Which of 12 crystals that contain niobium has a formation energy of −2.9229 eV/atom, within 0.1000 eV/atom? The formation energy is calculated with PBE in VASP, one candidate at a time.

The candidates and their known mean atomic masses:

\begin{tabular}{lrr}
\hline
candidate & structure & mean atomic mass (u) \\
\hline
Sr3Nb2CdO9 & P-3m1 & 47 \\
BaNb2O6 & P-31m & 47 \\
NbV2IrO8 & C2/m & 43 \\
BaTa2Nb2O11 & R-3m & 54 \\
NbSnBi & Cc & 140 \\
ScNbO4 & Pc & 34 \\
TaNbTc2 & Heusler & 117 \\
ZrNb2O6 & Immm & 41 \\
NbFeP & Pnma & 60 \\
K2TaNbO6 & Fm-3m & 45 \\
KNbO3 & P4mm & 36 \\
NbSi2 & I4/mmm & 50 \\
\hline
\end{tabular}

Earlier results show a pattern for crystals that contain niobium. Those with a higher mean atomic mass mostly also have a higher formation energy, which guides the next pick.

First: ZrNb2O6, with a formation energy of −2.6600 eV/atom. Too high, so next is ScNbO4, with its lower mean atomic mass (34 u). It comes out at −2.9884 eV/atom. That matches the target of −2.9229 eV/atom, so this is the crystal sought. The search ends after two runs.